We seek, among 10 films that contain niobium, a crystal whose electron affinity equals 3.2 eV to within 0.1 eV, calculating the electron affinity of each candidate in turn with VASP using PBEsol.

For each of the candidates, the band gap has already been calculated in earlier work, and these values are collected in the table below.

```
candidate      crystal structure    film  band gap (eV)
LiNbO3(0001)                 R-3  18.9 Å            4.0
NbCuO3(11-20)               R-3c  10.3 Å            0.9
NbGaO4(001)                 C2/m   6.3 Å            3.8
ScNbO4(001)                 P2/c   5.1 Å            2.8
NbBO4(110)              I4_1/amd   6.6 Å            2.8
MgNb2O5(001)                Cmcm   4.9 Å            1.3
MgTaNbO6(100)            P-42_1m   4.7 Å            3.1
YNbSN2(11-20)              P-6m2   5.5 Å            1.1
NbAlO4(001)                 C2/m   6.2 Å            3.7
NbCoO4(110)                 C2/m   7.2 Å            0.2
```

For films that contain niobium, earlier results show that the band gap and the electron affinity mostly move in opposite directions, with a larger band gap usually coinciding with a smaller electron affinity, and the search made use of this. The first candidate is NbCoO4(110), whose electron affinity comes out as 5.6 eV. Because the last value is too high, NbGaO4(001) is chosen next for its larger band gap of 3.8 eV, yielding 3.2 eV. This value matches the target of 3.2 eV within the tolerance, so this crystal is the one sought.